## Which share of O replaced by F gives MgZn2CdO4 (Pm) the lattice parameter c we want?

The task is to find the share of O replaced by F at which MgZn2CdO4 (Pm) has a lattice parameter c of 6.848 Å, within 0.005 Å. I use PBE in Quantum ESPRESSO 7.5 for the calculations. Keep in mind that the calculations cover just 0, 6.25, 12.5 and 25 %. Values in between were not computed.

I begin with 12.5 %, which yields 6.811 Å.

Since the result is too low and one run shows no direction, I add a run at 25 %. It gives 6.846 Å. Close enough: the search finishes here, after two runs in total.